**Finding the pressure that gives Si2SnC (Pmm2) a set density**

At which pressure does the density of Si2SnC (Pmm2) come to 4.714 g/cm³, within 0.020 g/cm³? We find out with PBEsol in VASP. Our data set gives results at 0, 1.5, 3 and 4.5 GPa only.

We start at 0 GPa. The result is 4.576 g/cm³. Our current result is too low. Because pressure raises the density, we choose 3 GPa next. That run gives 4.804 g/cm³. The linear estimate from the last two runs is about 1.8 GPa. The nearest setting we can use is 1.5 GPa. The result is 4.700 g/cm³. This lies within the tolerance of the target, so the search ends.